Ta3NbO10 (Pm): which pressure gives a lattice parameter c of 12.696 Å, to within 0.020 Å? Calculations with PBEsol in the unnamed plane-wave code should answer this. We are restricted to 0, 5, 10, 15 and 20 GPa. Any other setting cannot be run.

Run 1, at 0 GPa, gives 12.967 Å. 10 GPa next, because the value is too high and pressure usually shortens the lattice parameters. Result: 12.782 Å. From a linear estimate the target lies at about 14.6 GPa. The run at 15 GPa, as near as is available, gives 12.691 Å. This is close enough to 12.696 Å, so the search ends here, after three runs.